Objective: find the biaxial strain in the (001) plane at which the volume per atom of Al7Co2Cu3Ru2 (P4mm) reaches 13.18 Å³ within 0.01 Å³. Each run is a PBE calculation in VASP 6.6.1. Runs are available only at the following settings: 0, +0.8, +1.6 and +2.4 %.

Starting at 0 %, the result is 12.96 Å³. The current result is too low. It is known that stretching a crystal usually gives it more volume. Accordingly, +0.8 % is chosen next. Result: 13.04 Å³. A straight line through the last two runs reaches the target at about +2.20 %. The nearest available setting is +2.4 %, which gives 13.18 Å³. The search is terminated: the tolerance is satisfied after three runs.